We want the pressure at which KBr (CsCl type) has a refractive index of 1.76. A deviation of up to 0.01 is acceptable. The calculations use PBEsol in VASP. Runs are possible only at the settings 0, 2, 4 and 8 GPa.

We begin at 0 GPa. The result is 1.72. A first result below the target at the outermost setting leaves only one direction open. The search therefore turns to 4 GPa and finds 1.79.

A straight line through the last two runs reaches the target at about 2.3 GPa. The nearest available setting is 2 GPa. It gives 1.76. That is close enough to 1.76. No further run is needed.